## Finding the pressure that gives ZrCo6Si3Ge3 (P-6m2) a chosen lattice parameter c

Target: a lattice parameter c of 7.5529 Å for ZrCo6Si3Ge3 (P-6m2), within 0.0020 Å. The setting to vary is the pressure. All runs use r2SCAN in VASP 6.6.1. Settings are fixed in advance. They are 0, 1.5, 3 and 6 GPa, and runs are possible at these only.

The opening run uses 0 GPa. It yields 7.6014 Å. So far the result is too high. Since pressure usually shortens the lattice parameters, the search moves to 3 GPa. That run gives 7.5771 Å.

A linear estimate from the last two runs points to about 6.0 GPa. The closest setting that can be used is 6 GPa. The result there is 7.5541 Å. That is close enough to 7.5529 Å. No further runs are needed.